A target band gap of 0.991 eV for Zn4TeSeS2 (Pmm2), within 0.006 eV, is approached by varying the biaxial strain in the (010) plane, with each run computed using PBEsol in VASP. The search was confined to the discrete settings -3, -2, -1 and 0 %.

The first run, at 0 %, gives 1.111 eV. The value from the first run at an extreme setting was found to be too high, which left settings on one side only. -1 % was taken next and gave 1.090 eV. Proceeding further in the same direction, a calculation at -3 % is performed and gives 0.995 eV. The result falls within the tolerance, and the search was terminated at this point.